Target: a change in volume per atom of 1.2 % ± 0.1 %, sought among 9 point defects in crystals that contain arsenic. Each candidate is a separate LDA calculation in VASP 6.6.1.

Previous calculations supply the distance to the site's neighbours of each candidate, shown in the table that follows.

```json
[
  {"candidate": "Ta2Nb2AsP3", "crystal structure": "C2", "defect": "W-doped, cell of 32 atoms", "mean distance to neighbours (Å)": 2.51},
  {"candidate": "In2Pt10AsP", "crystal structure": "Pmmm", "defect": "5% Ga", "mean distance to neighbours (Å)": 2.82},
  {"candidate": "GaAs", "crystal structure": "Pa-3", "defect": "Sn-doped, cell of 32 atoms", "mean distance to neighbours (Å)": 2.59},
  {"candidate": "GaAlAs2", "crystal structure": "R3m", "defect": "Ge-doped, cell of 28 atoms", "mean distance to neighbours (Å)": 2.41},
  {"candidate": "AlIn3As3P", "crystal structure": "R3m", "defect": "16.7% Mg", "mean distance to neighbours (Å)": 2.58},
  {"candidate": "In6As5P", "crystal structure": "C222", "defect": "Si-doped, cell of 24 atoms", "mean distance to neighbours (Å)": 2.54},
  {"candidate": "Ga4AsP3", "crystal structure": "P-4m2", "defect": "Si-doped, cell of 32 atoms", "mean distance to neighbours (Å)": 2.27},
  {"candidate": "In2AsP", "crystal structure": "P3m1", "defect": "Se-doped, cell of 36 atoms", "mean distance to neighbours (Å)": 2.70},
  {"candidate": "Al3Ga3As5P", "crystal structure": "P3m1", "defect": "Te-doped, cell of 48 atoms", "mean distance to neighbours (Å)": 2.65}
]
```

For point defects in crystals that contain arsenic, earlier results link a larger distance to the site's neighbours to a larger change in volume per atom in most cases, so candidates were chosen with this in mind. Te-doped Al3Ga3As5P is calculated first and gives 1.4 %. Too high. Moving to a smaller distance to the site's neighbours, the search takes Sn-doped GaAs, at 2.59 Å, which returns 1.2 %. As this is close enough to the target of 1.2 %, no further crystals were examined.